The aim was to find the pressure that brings the lattice parameter a of SrTi2PbO6 (P4/mmm) to 5.507 Å, within 0.008 Å. The calculations used r2SCAN in VASP. The accessible settings are restricted to 0, 5, 10 and 20 GPa.

The initial run at 10 GPa resulted in 5.466 Å. So far the result is too low. It is known that pressure usually shortens the lattice parameters. The search therefore moves to 5 GPa. There the value is 5.507 Å. This meets the tolerance. In total, the search required two runs.